How we picked a crystal by its effective hole mass from crystals of three elements

Among 11 crystals of three elements, we looked for a crystal whose effective hole mass came to 0.6 mₑ, to within 0.1 mₑ, running r2SCAN in VASP for one candidate at a time. Earlier calculations had already given us the band gap of all the candidates. They are listed here.

```
candidate     structure  band gap (eV)
AlGa3Sb4           P3m1            0.4
AlIn7N8              Pm            0.4
CdHg5Te6             P1            0.8
NbRuAs     half-Heusler            0.6
In5AsP4             R3m            0.7
Mg2SiO4            Pnma            5.7
ScCu3Se3            R-3            1.0
LuScO3              R3m            3.4
Mg3SeS2              R3            3.8
Ga4InAs5          I-4m2            0.6
Ca4I5Br3             Cm            4.0
```

Among crystals of three elements, earlier results showed a larger band gap mostly going with a larger effective hole mass, and that guided which candidate we picked.

The search began with Mg3SeS2, at 0.8 mₑ.

Since the result was above the target, we moved to a smaller band gap and took LuScO3 (3.4 eV), which gave 1.0 mₑ.

LuScO3 broke the rule of thumb and moved away from the target, so more than band gap was at play. The search went on. Since the result was above the target, we moved to a smaller band gap and took CdHg5Te6 (0.8 eV), which gave 0.6 mₑ.

This was the crystal we wanted, so we stopped there.